We want a mean nearest-neighbour distance of 2.1523 Å for BaLiF3 (cubic perovskite), within 0.0004 Å. The setting to change is the shear strain between [110] and [001]. All runs are MS2 calculations in GPAW 26.7.0. We can only run the calculation at 0, +1.5, +3 and +4.5 %. No other settings are available.

We start at 0 %. The result is 2.1580 Å. The first run used the setting at one end of the range, and its result was too high. Only settings on one side remain. The next run uses +3 % and gives 2.1522 Å. This is close enough to 2.1523 Å. The search ends after two runs.